**Searching among crystals of three elements for a chosen maximum zone-centre phonon frequency without LO shift**

Among 10 crystals of three elements, we look for one with a maximum zone-centre phonon frequency without LO shift of 754.29 cm⁻¹, within 20.00 cm⁻¹. The maximum zone-centre phonon frequency without LO shift is calculated for one candidate at a time with MACE-MPA-0 in MACE.

We already know the mean atomic mass of all candidates. The table lists it.

| candidate | structure | mean atomic mass (u) |
|---|---|---|
| Si4Ge5Pb | R3m | 68.27 |
| Sc2ReO5 | P4/n | 44.51 |
| Fe6CoPt5 | P4/mmm | 114.12 |
| Cu3AuSn4 | P-3m1 | 107.81 |
| ZrSiO4 | F-43m | 30.55 |
| CaZn3O4 | Pm | 37.53 |
| Cu4PbP10 | R3m | 51.41 |
| BeSnSe2 | R-3m | 71.42 |
| KNiF3 | cubic perovskite | 30.96 |
| Ce2CoO4 | I4/mmm | 57.60 |

Previous results for crystals of three elements point to a pattern. Those with a higher mean atomic mass tend to have a lower maximum zone-centre phonon frequency without LO shift, and this pattern steers the search.

First in line is Ce2CoO4, with a result of 629.02 cm⁻¹. To bring the value up toward the target, we take Sc2ReO5, with a lower mean atomic mass of 44.51 u. Its result is 755.90 cm⁻¹. The target of 754.29 cm⁻¹ has now been reached closely enough, and this crystal ends the search after two runs.